### Screening crystals of space group Cm for a target band gap

The search covers 13 crystals of space group Cm. For each candidate, ABINIT calculates the band gap with PBEsol. The target is 0.5 eV, with a tolerance of 0.1 eV.

Earlier calculations provide the starting data. The table lists the formation energy for each candidate.

```
candidate      formation energy (eV/atom)
Ga3InP4                             -0.34
KPH2SeO3                            -1.53
Ga2In2SbP3                          -0.15
BaSrTiPbO6                          -2.47
Al3Ga3SbAs3P2                       -0.35
ZrSiC2                               0.00
Si5SnPbC5                            0.49
Y2VAlO7                             -3.17
Ga6PN5                              -0.44
AlGa3In2N6                          -0.52
Al4GaP5                             -0.54
GaAlSb2                             -0.12
Al3GaIn2As3P3                       -0.36
```

Earlier results for crystals of space group Cm show that those with a higher formation energy mostly have a smaller band gap. This guides the choice of candidates. The first calculation is for Ga3InP4. The band gap is 1.1 eV. The value exceeds the target. A crystal with a higher formation energy is chosen next: Si5SnPbC5, at 0.49 eV/atom. It gives 0.0 eV. A straight line through the last two results puts the target at a formation energy of about 0.11 eV/atom. Among the remaining candidates, ZrSiC2 comes nearest, at 0.00 eV/atom. It gives 0.4 eV. This crystal is the one that was looked for. The search ends here.